### La2TlCdAg4 (P4/mmm): the mean nearest-neighbour distance as a function of the shear strain between [001] and [110]

For La2TlCdAg4 (P4/mmm), the mean nearest-neighbour distance is to be brought to 3.055 Å, within 0.004 Å, by varying the shear strain between [001] and [110]. Calculations with PBE in the unnamed code supply the values. Runs can be performed at 0, +1.8, +3.6 and +5.4 % and at no other settings.

Run one is made at 0 % and gives 3.137 Å. A value too high at the extreme setting leaves settings on one side only. Of these, +1.8 % comes next. Its result is 3.109 Å. By a linear estimate from the two most recent runs, the target lies at about +5.3 %. At +5.4 %, the nearest available setting, the result is 3.054 Å. The target was 3.055 Å. This result is within the tolerance, so no further run is needed.

For reference, the runs are tabulated below in the sequence in which they were carried out.

| strain (%) | mean nearest-neighbour distance (Å) |
|---|---|
| 0 | 3.137 |
| 1.8 | 3.109 |
| 5.4 | 3.054 |